### Determination of the share of Al replaced by Ru at which Al (I4/mmm) reaches a specified lattice parameter a

The following runs, performed with MACE-MPA-0 in MACE, seek the share of Al replaced by Ru that brings the lattice parameter a of Al (I4/mmm) to 2.840 Å, with a tolerance of 0.002 Å. Calculations are available only at the following settings: 0, 1.56, 3.12 and 6.25 %.

The initial setting is 3.12 %, and the corresponding result is 2.837 Å.

The value is too low, and one run alone does not indicate how the setting should change. A second calculation at 6.25 % yields 2.820 Å.

The change went the wrong way. The setting is therefore moved to the other side, to 1.56 %, where the result is 2.846 Å.

The target of 2.840 Å is not reached within the tolerance at any available setting. It falls between the values obtained at 1.56 % and 3.12 %, which are neighbours in the list of settings. The setting 3.12 % gives the nearest value, 2.837 Å, and linear interpolation suggests about 2.6 % for the target.